Tuning the density of W2MoO9 (Cmmm) by biaxial strain in the (010) plane

At which biaxial strain in the (010) plane does the density of W2MoO9 (Cmmm) come to 5.55 g/cm³, within 0.01 g/cm³? We answer this with calculations using PET-MAD-S 1.6 in UPET. We restrict the calculations to the settings -1, 0, +1 and +2 %, since the setup admits no others.

We start at 0 % and obtain 5.64 g/cm³. So far the value is too high. We know that stretching a crystal usually lowers its density. The next run therefore uses +2 % and returns 5.46 g/cm³. A straight line through the two latest runs points to about +1.0 %. The closest available setting, +1 %, returns 5.55 g/cm³. The result meets the target of 5.55 g/cm³ within the tolerance, so the search stops here.